### Locating a target effective electron mass among crystals that contain magnesium

For a set of 9 crystals that contain magnesium, a candidate with an effective electron mass of 0.24 mₑ, within 0.03 mₑ, was sought. The calculations were performed with VASP and r2SCAN, one candidate at a time.

The band gap of each candidate, as known from earlier calculations, is listed in the following table.

```
candidate,band gap (eV)
Mg5ZnTe6 (P31m),2.809
Mg2ZnCdO4 (P4/mmm),0.849
Mg6WSeO12 (R-3),3.495
SrMgC2O6 (Pmc2_1),5.002
MgZnCd2S4 (Cm),2.161
LaMgScO4 (P4/nmm),2.588
MgCdHg2Se4 (Pmm2),0.575
Mg2ZrSnO6 (Fm-3m),1.607
MgHf4ZnO10 (Amm2),5.013
```

The choice of the next candidate was based on earlier results for crystals that contain magnesium, according to which a larger band gap is mostly accompanied by a larger effective electron mass.

A value of 0.75 mₑ was obtained for the first candidate, LaMgScO4.

As the value was too high, Mg2ZnCdO4 was taken next because of its smaller band gap of 0.849 eV. A value of 0.24 mₑ was obtained.

Since this result lies within the tolerance, the search was concluded with this crystal.